Search of crystals of space group Cmcm for a target maximum instantaneous d-shell moment

This memo records a search among 11 crystals of space group Cmcm for a maximum instantaneous d-shell moment of 2.73 μB within 0.04 μB, calculating one candidate at a time with PBEsol+DMFT in w2dynamics. The geometries used here come from an earlier relaxation with r2SCAN. The DMFT results are for the paramagnetic state at 600 K.

Candidate maximum lasting d-shell moments from earlier calculations are tabulated below.

| candidate | max. lasting moment of a d shell (μB) |
|---|---|
| Ti3Ru | 0.21 |
| CaPdS2O | 0.19 |
| TiSi | 0.06 |
| VGa | 0.28 |
| NbB | 0.00 |
| BaPdS2O | 0.13 |
| NiPbO2 | 1.76 |
| SrPdS2O | 0.16 |
| Ni2W | 0.03 |
| FeCo3Ge | 2.52 |
| NbSi | 0.09 |

For crystals of space group Cmcm, earlier results show that those with a larger maximum lasting d-shell moment mostly have a larger maximum instantaneous d-shell moment. The next candidate is chosen on this basis.

Starting with CaPdS2O, the calculated maximum instantaneous d-shell moment is 0.96 μB.

Since the value falls short of the target, NiPbO2 is chosen next for its larger maximum lasting d-shell moment of 1.76 μB. Result: 1.84 μB.

The last value is too low. Moving to a larger maximum lasting d-shell moment, the next candidate is FeCo3Ge, with 2.52 μB. It gives 2.73 μB.

This crystal is the one sought. The search is complete.